This section determines the biaxial strain in the (010) plane that gives SnS (Cmcm) a strain normal to the plane of -0.64 %, within 0.09 %, from optB88-vdW calculations in SIESTA. The available settings are limited to -2, -1, +1 and +2 %.

A first run at +1 % gives a value of -0.31 %. So far the result is too high. From physics, a crystal that is stretched in a plane usually gets thinner across it. This points to +2 %, and the run gives -0.67 %. The search therefore ends after two runs, since the result falls within the tolerance.